Progress on matching a set band gap among crystals that contain mercury

Our aim was to identify, among 8 crystals that contain mercury, a crystal with a band gap of 0.467 eV to within 0.020 eV. Each candidate's band gap was calculated in turn with vdW-DF-C09 in SIESTA. We took the crystal structures as relaxed earlier with PBE.

For each candidate we already had the mean atomic mass, as shown in the following table.

```
candidate      structure  mean atomic mass (u)
NaSc3HgSbAs3         R3m                 78.33
NaSc3HgSb4         P-43m                 93.94
NaSc3HgSb2As2       Cmm2                 83.53
NaSc3HgSb3As         R3m                 88.74
HgPd2Pt             C2/m                152.13
MnHgPb2O4         P4/mmm                 91.74
NaSc3HgAs4         P-43m                 73.13
GaHgTeSe          P4/mmm                119.22
```

For crystals that contain mercury, previous results indicate that the band gap tends to be smaller where the mean atomic mass is higher, and the choice of the next candidate followed this trend.

We began with NaSc3HgAs4 and obtained a band gap of 0.710 eV. This is too high, so we turned next to a crystal with a higher mean atomic mass, namely NaSc3HgSb4, whose mean atomic mass is 93.94 u. It gave 0.461 eV. This is the crystal that was sought, so the search ended here after two runs.